# GePb3 (P-4m2): density controlled by pressure

A series of PBE calculations with VASP was used to identify the pressure at which the density of GePb3 (P-4m2) comes to 7.949 g/cm³, within 0.030 g/cm³. Calculations are available only at the following settings: 0, 1, 2 and 3 GPa.

We began at 0 GPa, which yields 7.477 g/cm³. It is known that pressure raises the density. As the value so far was too low, the search moved to 2 GPa, where the result was 7.933 g/cm³. This lies within the tolerance of the target value, and the search therefore stops here.